Which of 14 films with (001) faces that contain oxygen has a surface energy of 0.539 J/m², within 0.060 J/m²? The surface energy was calculated for one candidate at a time with rigid-ion Morse in LAMMPS. Values of the mean nearest-neighbour distance from earlier calculations are available for all candidates and are shown in the table.

| candidate | crystal structure | film | mean nearest-neighbour distance (Å) |
|---|---|---|---|
| Ba2SnO4(001) | I4/mmm | 13.4 Å | 2.269 |
| Al4GeO8(001) | C2/m | 22.7 Å | 1.753 |
| BaGeO3(001) | P2_12_12_1 | 19.3 Å | 1.892 |
| Mg4ZnO5(001) | Immm | 14.9 Å | 2.078 |
| Al2Ge2O7(001) | C2/c | 4.6 Å | 1.648 |
| MgZnO2(001) | I4_1/amd | 10.6 Å | 2.083 |
| BaO(001) | rock salt | 8.2 Å | 2.751 |
| ZnSn2O5(001) | Cmcm | 5.2 Å | 1.936 |
| SnO2(001) | Pbcn | 5.2 Å | 1.978 |
| ZrO2(001) | I4_1/amd | 13.5 Å | 2.088 |
| MgTiO3(001) | C2/m | 11.8 Å | 1.886 |
| TiGeO4(001) | P2_1/c | 7.4 Å | 1.845 |
| SiO2(001) | rutile | 5.4 Å | 1.654 |
| Ba2TiO4(001) | I4/mmm | 13.5 Å | 2.211 |

Within films with (001) faces that contain oxygen, the mean nearest-neighbour distance and the surface energy have mostly moved in opposite directions in earlier results, those with a larger mean nearest-neighbour distance having a lower surface energy. The next candidate is chosen accordingly. A first calculation on Mg4ZnO5(001) yields 2.036 J/m². To lower the result, a candidate with a larger mean nearest-neighbour distance is needed. BaO(001), at 2.751 Å, gives 0.576 J/m². This crystal meets the target within the tolerance and is the one sought.